Screening crystals that contain lanthanum for a specified band gap

Among 10 crystals that contain lanthanum, a crystal is sought with a band gap of 3.1 eV, within a tolerance of 0.1 eV. The band gap of each candidate is calculated in turn with LDA, using GPAW. Prior to these calculations, all structures were relaxed with PBE.

Each candidate is listed below with its mean atomic mass, which does not need to be calculated.

| candidate | structure | mean atomic mass (u) |
|---|---|---|
| NaLaAl2Ge2 | Pmm2 | 60 |
| LaLuAl2O6 | P-3m1 | 46 |
| KLaZr2O6 | Pmma | 46 |
| LaYAl2O6 | P-3m1 | 38 |
| LaInPtSi2 | Pmm2 | 101 |
| LaLuAl2O6 | P4/mmm | 46 |
| LaGa2BiO6 | P4/mmm | 58 |
| LiLaZrHfO6 | I-4 | 51 |
| K2LaLuS4 | C2/m | 65 |
| RbLaAl2Ge2 | Pmm2 | 71 |

Among crystals that contain lanthanum, a higher mean atomic mass has in earlier results mostly gone together with a smaller band gap. The search draws on this tendency. For NaLaAl2Ge2, the first candidate, the calculation yields 0.0 eV. This result is too low, so a crystal with a lower mean atomic mass is taken next: LaYAl2O6, with a mean atomic mass of 38 u. It gives 3.3 eV. The result lies above the target. A candidate with a higher mean atomic mass is therefore selected, namely LaLuAl2O6 (P-3m1), at 46 u, and its calculation yields 3.1 eV. This crystal is therefore the one sought, and the search ends.